## Selecting from crystals that contain gallium for a required formation energy

The question here is which of 10 crystals that contain gallium has a formation energy of -0.2603 eV/atom, within 0.0090 eV/atom. We calculate the formation energy for one candidate at a time, using PBEsol in VASP. For each candidate, the volume per atom from earlier calculations is listed here.

| candidate | volume per atom (Å³) |
|---|---|
| TiGa5Fe2 (I4/mmm) | 13.60 |
| Ga2In2BiP3 (Cm) | 25.21 |
| Ga3InSb4 (R3m) | 30.08 |
| Ga2Tl2Bi3Sb (Pm) | 27.75 |
| MnGaNi (P6_3/mmc) | 12.14 |
| LiGa3In3Bi (P4mm) | 22.02 |
| Ga5In2Sb5As2 (Cm) | 28.36 |
| Al3GaSb3P (Amm2) | 26.86 |
| GaBAsN (R3m) | 12.71 |
| Al2GaInSb3As (Pm) | 28.81 |

In crystals that contain gallium, as earlier results show, the formation energy is mostly higher when the volume per atom is larger. This served as our guide in the search.

For Ga2Tl2Bi3Sb, the first candidate, the calculated formation energy is 0.0631 eV/atom.

Since the value is too high, the next choice is MnGaNi, with a smaller volume per atom of 12.14 Å³. Its result is -0.2609 eV/atom.

This crystal therefore meets the requirement, which completes the search after two runs.